The task is to find the biaxial strain in the (110) plane at which HfC (rock salt) has a strain normal to the plane of 0.239 %, within 0.050 %, using PBE calculations in VASP 6.6.1. Here the choice is restricted: a run can be set up at -1, -0.5, +0.5 and +1 %, but nowhere else.

At +0.5 %, the starting point, the result is −0.243 %. It is well established that a crystal that is stretched in a plane usually gets thinner across it. Given that the current value is too low, −1 % is the natural next choice, and it yields 0.511 %. By a linear estimate from the last two runs, the target lies near −0.46 %. The run at −0.5 %, the nearest setting available, gives 0.252 %. That is within the tolerance, so the search ends after three runs.